Selection of a crystal by effective hole mass from crystals of three elements

Calculations with rSCAN in VASP were made for one candidate after another, to find among 11 crystals of three elements one with an effective hole mass of 0.565 mₑ within 0.100 mₑ. Before these calculations, all structures had been relaxed using PBEsol. The minimum direct gap of each candidate was known from earlier calculations and is listed in the table below.

<table>
<tr><th>candidate</th><th>structure</th><th>minimum direct gap (eV)</th></tr>
<tr><td>Si7SnC8</td><td>R3m</td><td>2.6</td></tr>
<tr><td>La5AlO9</td><td>R3</td><td>4.4</td></tr>
<tr><td>Zr2HfO6</td><td>P-3m1</td><td>4.2</td></tr>
<tr><td>CaPbS2</td><td>R-3m</td><td>2.1</td></tr>
<tr><td>Al3Ga4As7</td><td>R3m</td><td>1.3</td></tr>
<tr><td>GaBP2</td><td>P3m1</td><td>1.3</td></tr>
<tr><td>Al5As2P3</td><td>Imm2</td><td>1.8</td></tr>
<tr><td>HfGeO4</td><td>Cmmm</td><td>2.2</td></tr>
<tr><td>AlGa3O6</td><td>Cm</td><td>3.4</td></tr>
<tr><td>Ga2AsP</td><td>Cm</td><td>1.4</td></tr>
<tr><td>CsLiO</td><td>Cmcm</td><td>2.0</td></tr>
</table>

The choice of candidates followed earlier results for crystals of three elements, in which a larger minimum direct gap mostly came with a larger effective hole mass. Al3Ga4As7 was calculated first and gave 0.172 mₑ. This was too low, so a crystal with a larger minimum direct gap came next: Al5As2P3, with 1.8 eV. It gave 0.324 mₑ. From the last two results, a straight line gave a minimum direct gap of roughly 2.6 eV for the target. Si7SnC8, with 2.6 eV, was nearest among those left and gave 0.606 mₑ. This crystal was the one sought, and no further candidates were examined.